Among 9 crystals that contain selenium, the search looks for one with a density of 4.856 g/cm³, within 0.100 g/cm³. Each candidate is calculated separately with LDA in CP2K 2026.2.

The mean atomic mass of each candidate is already known and is listed below.

| candidate | structure | mean atomic mass (u) |
|---|---|---|
| ZnCdSeS | Amm2 | 72.2 |
| Tl3BiSe3 | R3m | 151.3 |
| ZrTiSe2S2 | P-3m1 | 60.2 |
| Mg3ZnSe4 | R-3m | 56.8 |
| TiSnSe4 | P-3m1 | 80.4 |
| InSe | Pnma | 96.9 |
| GaIn2Se3 | C2/m | 89.4 |
| Mo4Te4Se3S | P3m1 | 96.9 |
| GaInTeSe | P4_2/mcm | 97.8 |

In crystals that contain selenium, the density is mostly higher when the mean atomic mass is higher, as earlier results show. The search uses this trend to pick candidates. The first run, for InSe, yields a density of 6.435 g/cm³. To lower the result, the search moves to a lower mean atomic mass, choosing ZrTiSe2S2 (60.2 u). Its result is 4.865 g/cm³. This crystal is the one that was looked for, and the search ends after two runs.